Finding the thickness of a film with (11-20) faces that gives Na3Li3Sb2 (P3m1) a chosen band gap

For Na3Li3Sb2 (P3m1), the question is at which thickness of a film with (11-20) faces the band gap reaches 0.681 eV, within 0.008 eV. Calculations with PBE in Quantum ESPRESSO answer it one run at a time. Only the following settings can be computed: 5.1, 7.6, 10.1 and 12.7 Å.

A first calculation at 5.1 Å yields 0.431 eV. The first run already used a setting at one end of the available range, and its result came out too low. That leaves only settings on one side to try, so the next run uses 10.1 Å. It gives 0.684 eV. The value now falls within the accepted range around the target, so the search is complete after two runs.